# Sb8Te3Se9 (Pm): finding the strain along [010] under uniaxial stress that gives the wanted transverse strain

The question here is which strain along [010] under uniaxial stress gives Sb8Te3Se9 (Pm) a transverse strain of -0.32 %, within 0.03 %. I calculated it with PET-OMat-S+D3(BJ) in UPET 0.3.1. Runs are possible at -1, -0.5, +0.5 and +1 % and at no other settings.

Starting at +0.5 %, I get -0.17 %. The result so far is too high. Since a crystal that is stretched in one direction usually shrinks across it, I moved to +1 %, which gives -0.34 %. This lies within the tolerance, which ends the search after two runs. For exactly -0.32 %, interpolation between the runs gives about +0.941 %.